# Tuning the maximum zone-centre vibration frequency of CdO (zinc blende) by share of Cd replaced by Mg

Which share of Cd replaced by Mg gives CdO (zinc blende) a maximum zone-centre vibration frequency of 489.68 cm⁻¹, within 3.00 cm⁻¹? Runs with PBEsol in Quantum ESPRESSO 7.5 settle it. Calculations are limited to the settings 0, 25, 50, 75 and 100 %.

The first run, at 75 %, gives 519.59 cm⁻¹.

Since one run cannot tell which way lowers the value, the next run is at 100 %, giving 520.95 cm⁻¹.

Since the step went the wrong way, 25 % on the other side is next. It gives 490.42 cm⁻¹.

The result is close enough to 489.68 cm⁻¹, and the search ends here.

The following table gives every run described above, listed in the order of execution.

```
share replaced (%)	max. vibration at Γ (cm⁻¹)
75	519.59
100	520.95
25	490.42
```